We search 10 crystals that contain iridium for a mean nearest-neighbour distance of 2.5622 Å within 0.0090 Å, running PBEsol in VASP 6.6.1 on one candidate after another.

Below, the table shows the mean atomic mass already available for all candidates.

| candidate | structure | mean atomic mass (u) |
|---|---|---|
| PtIr9 | P-6m2 | 192.5 |
| AgIrGe2 | Pmn2_1 | 111.3 |
| Al2CuIr | Cmme | 77.4 |
| IrMoGe | P4/nmm | 120.3 |
| Co3Ir | P4/mmm | 92.3 |
| IrRu3O8 | P2/m | 52.0 |
| TaIr3 | P6_3/mmc | 189.4 |
| Ga4NiCu4Ir | P4mm | 78.4 |
| Al5Ir | I4/mcm | 54.5 |
| VIr3 | Cu3Au type | 156.9 |

Within crystals that contain iridium, a higher mean atomic mass mostly means a larger mean nearest-neighbour distance, as earlier results show. This trend steers the selection.

1. The search begins with Co3Ir. Its mean nearest-neighbour distance comes out at 2.4671 Å.
2. Below target. Next comes IrMoGe, with a higher mean atomic mass (120.3 u), and the result is 2.5657 Å.

With 2.5657 Å, IrMoGe satisfies the target of 2.5622 Å. We stop after two runs.